The question: at which share of Zn replaced by Al does the lattice parameter c of Zn5Au (P-62m) reach 4.730 Å, within 0.020 Å? We answer it with r2SCAN calculations in the unnamed plane-wave code. The setting is limited to a fixed set. It can take 0, 3.33, 6.67 and 20 %, and nothing in between.

Starting at 0 % gives 4.380 Å. As the first run was made at an end of the range and fell short, there is just one direction left to explore. Trying 3.33 % gives 4.615 Å. The direction is right, so we keep going. At 20 %, the result is 4.825 Å. Draw a straight line through the last two points. It hits the target near 12.5 %. The next run is at 6.67 % and gives 4.726 Å. This is within the tolerance. The search ends after four runs.